Here the share of Mg replaced by Zn serves as the setting to be tuned. The goal is a lattice parameter a of 3.2757 Å for MgCN2 (R-3m), within 0.0005 Å, as calculated with HSE06 in the unnamed code. Each calculation must use one of the settings 0, 25, 50, 75 and 100 %. Settings outside this list are not available.

Starting at 25 %, the calculation returns 3.2714 Å. The result lies below the target. To find the direction, a second run follows at 0 %, giving 3.2755 Å. The target was 3.2757 Å, and this result lies within the tolerance. The search therefore ends.